The 9 films with (010) faces considered here are calculated one at a time with MACE-MPA-0+D3(BJ) in MACE, until one gives a surface energy of 0.6 J/m² within 0.1 J/m².

Values of the mean nearest-neighbour distance from earlier calculations are given for each candidate in the table below.

```
candidate       crystal structure    film  mean nearest-neighbour distance (Å)
ScAlCu2O4(010)               C2/m   4.5 Å                                1.851
Na2SeO4(010)                 Fddd  10.4 Å                                1.859
Al4SbAs3(010)                  Cm   4.1 Å                                2.454
LiInSe2(010)               Pna2_1  17.1 Å                                2.515
BiSI(010)                    Pnma   4.2 Å                                2.780
AlInCu2O4(010)               C2/m   4.6 Å                                1.865
Ga3SbP2(010)                 Imm2  12.2 Å                                2.391
TaNbO5(010)                P2_1/m   5.7 Å                                1.888
YTaO4(010)                   C2/c  11.1 Å                                1.950
```

The choice is guided by earlier results for films with (010) faces, in which a larger mean nearest-neighbour distance is mostly accompanied by a lower surface energy.

1. Ga3SbP2(010) is taken first. Its surface energy is 1.0 J/m².
2. The value lies above the target, so BiSI(010), whose mean nearest-neighbour distance of 2.780 Å is larger, is calculated next, giving 0.3 J/m².
3. The straight line through the two most recent results meets the target at a mean nearest-neighbour distance of about 2.613 Å. Nearest of the rest is LiInSe2(010), at 2.515 Å, with a result of 0.6 J/m².

That result is within the tolerance, and this crystal is therefore the one sought.